To find the strain along the line at right angles to a shortest lattice vector under uniaxial stress at which W2Se3S (single layer) has a band gap of 2.04 eV (within 0.01 eV), calculations were run with HSE06@PBE using GPAW. Before these calculations, all structures were relaxed with a different method, r2SCAN. Within this data set, results can only be looked up at 0, +1, +2 and +3 %.

The search starts at 0 %, where the result is 2.09 eV.
The first run used a setting at one end of the available range, and its value came out too high. Only settings on one side of it remain, so the next run uses +1 %. It gives 2.04 eV.
This is within the tolerance, and the search ends after two runs.